The task is to find the pressure at which AlBN2 (P3m1) has a density of 3.353 g/cm³, within 0.005 g/cm³. The calculations use PBEsol in VASP 6.6.1. The available settings are limited to 0, 2, 4 and 8 GPa.

The search begins at 0 GPa, which gives 3.327 g/cm³.

So far the value is too low. It is known that pressure raises the density. This points to 2 GPa as the next setting. The result is 3.353 g/cm³. This lies within the tolerance. The search ends after two runs.